Using r2SCAN+D3(BJ) in the unnamed code, the effective hole mass of 13 crystals that contain magnesium is calculated one candidate at a time until one lies within 0.06 mₑ of 0.65 mₑ.

Earlier calculations give the band gap for every candidate, as shown in the following table.

\begin{tabular}{lrr}
\hline
candidate & structure & band gap (eV) \\
\hline
MgGa2Se4 & R-3m & 0.8 \\
MgTiZnSnO6 & R3 & 3.3 \\
MgSnO2 & Imma & 2.0 \\
Mg3Zn2O5 & R-3m & 3.8 \\
MgZnSn2O4 & P4/nmm & 1.6 \\
La2MgSiO6 & R-3 & 4.4 \\
Mg2AsPSe6 & R3 & 2.0 \\
MgCu2SiS4 & I-42m & 2.2 \\
CaMgAlAgS4 & I-4 & 2.7 \\
MgHgTe2 & I-42d & 1.3 \\
Mg2V2O7 & C2/m & 2.9 \\
Mg2ZnCdSe4 & Pm & 2.2 \\
MgCl2 & CdI2 type & 6.4 \\
\hline
\end{tabular}

Since earlier results for crystals that contain magnesium mostly pair a larger band gap with a larger effective hole mass, the candidates are chosen accordingly.

The first candidate is La2MgSiO6, with an effective hole mass of 1.78 mₑ. Being above the target, this calls for a smaller band gap. MgZnSn2O4, at 1.6 eV, gives 0.68 mₑ. The search ends with MgZnSn2O4, whose value of 0.68 mₑ meets the target after two runs.